Searching among crystals of space group Cmcm for a target maximum zone-centre phonon frequency without LO shift

We screen 9 crystals of space group Cmcm for a maximum zone-centre phonon frequency without LO shift of 257.62 cm⁻¹, allowing 20.00 cm⁻¹, with sequential PBEsol calculations in VASP 6.6.1.

We list the bulk modulus of all candidates, taken from earlier calculations, in the table below.

```
candidate	bulk modulus (GPa)
K2AuAs	23
Si	82
ScVO4	87
CsKCl2	16
InCl	22
CoRh	233
HfNi	165
NbSi	198
Na2SnO3	60
```

Among crystals of space group Cmcm, earlier results indicate that the bulk modulus and the maximum zone-centre phonon frequency without LO shift mostly rise together, with a higher bulk modulus pointing to a higher maximum zone-centre phonon frequency without LO shift. This guides the search. InCl comes first, with a calculated maximum zone-centre phonon frequency without LO shift of 131.81 cm⁻¹. This is too low, so we turn to a crystal with a higher bulk modulus: Na2SnO3, with a bulk modulus of 60 GPa, gives 674.70 cm⁻¹. A linear estimate from the last two results places the target near a bulk modulus of 31 GPa. The nearest remaining candidate, K2AuAs with 23 GPa, yields 215.60 cm⁻¹. The results to date and the search rule narrow the bulk modulus of the wanted crystal to the range from 23 GPa to 60 GPa. No candidate that we have not yet tried falls within it, so the search stops after three runs. The closest value comes from K2AuAs, at 215.60 cm⁻¹.